The goal is a volume per atom of 19.66 Å³, within 0.01 Å³, for CaYAl8 (Cmmm), and the setting we vary is the strain along [010] under uniaxial stress. All runs use LDA in VASP. The calculations can only be carried out at -1.2, 0, +1.2 and +2.4 %, so the answer has to come from among these settings.

At +1.2 %, the first calculation yields 19.58 Å³. Our current value is too low. Physics points the way here: stretching a crystal usually gives it more volume. Following that, we moved to +2.4 % and obtained 19.66 Å³. The result is within the tolerance, which completes the search after two runs.